On finding a specified maximum zone-centre phonon frequency without LO shift among crystals that contain sulfur

Among 12 crystals that contain sulfur, we seek a crystal whose maximum zone-centre phonon frequency without LO shift equals 283.0 cm⁻¹ to within 10.0 cm⁻¹. Candidates are calculated one after the other with r2SCAN+D3(BJ), using GPAW.

Earlier calculations provide the mean nearest-neighbour distance for all candidates. These values are collected below.

| candidate | mean nearest-neighbour distance (Å) |
|---|---|
| BPS4 (I222) | 1.95 |
| WMoS4 (P-6m2) | 2.40 |
| WSeS (P6_3mc) | 2.45 |
| Al2SeS (P-6m2) | 2.38 |
| AlPS4 (I222) | 2.09 |
| Al2SeS (P-3m1) | 2.38 |
| Na4SeS (P4/mmm) | 2.84 |
| BaNa2S2 (P-3m1) | 2.88 |
| Hg4TeS3 (P3m1) | 2.59 |
| CuS2 (R-3m) | 2.33 |
| ZnHgS2 (P6_3mc) | 2.37 |
| Zn4TeS3 (P3m1) | 2.35 |

For crystals that contain sulfur, previous calculations indicate that the maximum zone-centre phonon frequency without LO shift is mostly lower where the mean nearest-neighbour distance is larger. The candidates are selected on this basis.

The first calculation, for AlPS4, yields a maximum zone-centre phonon frequency without LO shift of 603.8 cm⁻¹. Being above the target, the result points to a crystal with a larger mean nearest-neighbour distance. For Hg4TeS3, with 2.59 Å, the calculation gives 277.1 cm⁻¹. The crystal sought has thereby been found, after two runs in total.